**Searching crystals that contain cadmium for a chosen volume per atom**

We are looking for a crystal with a volume per atom of 12.60 Å³, within 0.60 Å³, among 10 crystals that contain cadmium. The volume per atom of each candidate is calculated with MACE-MPA-0 in MACE 0.3.16, one by one.

To guide the search, the mean atomic mass of each candidate is listed below:

```
candidate,mean atomic mass (u)
CdCu5O6 (P3m1),43.8
Mg8ZnCdO10 (P2/m),26.6
HfCd2Cu4SnS8 (Amm2),64.5
HfCd2SnO6 (P4/m),61.8
ZnCd3S4 (P3m1),66.4
Al2CdS4 (I-4),42.1
Cd4Te3Se (Cm),113.9
Mg3CdO4 (R-3m),31.2
HfIn2CdO6 (P-6m2),61.7
ZnCd3S4 (Cm),66.4
```

Past results for crystals that contain cadmium point the way, since a higher mean atomic mass in these crystals has mostly come with a larger volume per atom. First up is Mg3CdO4, and its volume per atom is 10.61 Å³. That is too low, so the next pick has a higher mean atomic mass: CdCu5O6, at 43.8 u. It gives 12.36 Å³. With this result, the search is over: this is the crystal we wanted, found after two runs.